Tuning the density of Ga3InSe3S (P3m1) through the biaxial strain in the (0001) plane

Which biaxial strain in the (0001) plane brings the density of Ga3InSe3S (P3m1) to 4.943 g/cm³, give or take 0.010 g/cm³? The answer comes from PBE+D3(BJ) calculations in Quantum ESPRESSO. At present, the runs are limited to -1.6, -0.8, 0, +0.8 and +1.6 %.

The search opens with a run at 0 %, which gives 4.994 g/cm³. The value so far is too high. Since stretching a crystal usually lowers its density, the next run uses +1.6 %, which gives 4.894 g/cm³. A linear estimate from the previous two runs gives about +0.82 %. Next comes +0.8 %, the nearest available setting, with 4.942 g/cm³. This is within the tolerance, so the search ends here.